Finding the biaxial strain in the (10-10) plane that gives WSi2 (P6_222) a set minimum direct gap

This section looks at the minimum direct gap of WSi2 (P6_222). We look for the biaxial strain in the (10-10) plane where it equals 1.465 eV, within 0.007 eV. All runs use B3LYP in VASP. The structures used here come from an earlier relaxation with r2SCAN. The runs are limited to 0, +0.75, +1.5 and +2.25 %.

We start at 0 %. The result is 1.567 eV.
The search started at one end of the range, and the result was too high. That leaves only the settings on one side. I chose +1.5 % for the next run. The result was 1.481 eV.
The last change was in the right direction. It was not enough, so we go on to +2.25 %. This gives 1.444 eV.
The settings +1.5 % and +2.25 % are neighbours. The target of 1.465 eV lies between their results. Neither result is within the tolerance. The closest one is +1.5 %, with 1.481 eV. A straight line between the two results reaches the target at about +1.82 %.